## Tuning the mean nearest-neighbour distance of Al2O3 (R-3c) through the biaxial strain in the (11-20) plane

Using the unnamed code at the r2SCAN level, I search for the biaxial strain in the (11-20) plane that brings the mean nearest-neighbour distance of Al2O3 (R-3c) to 1.8596 Å, with a tolerance of 0.0007 Å. Calculations were feasible at -0.75, 0, +0.75 and +1.5 % and at no other setting.

At 0 %, the first calculation yields 1.8559 Å.

At this point my result was too low. It is known that stretching a crystal usually moves its atoms apart, so the next setting I chose was +1.5 %, and it yielded 1.8594 Å. The result agrees with 1.8596 Å within the tolerance, which concluded the search. In total I made two runs.